At what pressure does WMoO6 (P4mm) reach a lattice parameter a of 5.242 Å, within 0.003 Å? Calculations with PBEsol in VASP 6.6.1 can answer that, as follows. Of all the settings one might want, only 0, 3, 6 and 9 GPa can actually be computed.

I started at 0 GPa, which gives 5.304 Å.

Here it helps to recall that pressure usually shortens the lattice parameters. The value is currently too high, so the next run uses 3 GPa and gives 5.284 Å.

A straight line through the last two runs reaches the target at about 9.3 GPa. The nearest available setting is 9 GPa, which gives 5.242 Å.

This result is close enough to 5.242 Å, and the search ends after three runs.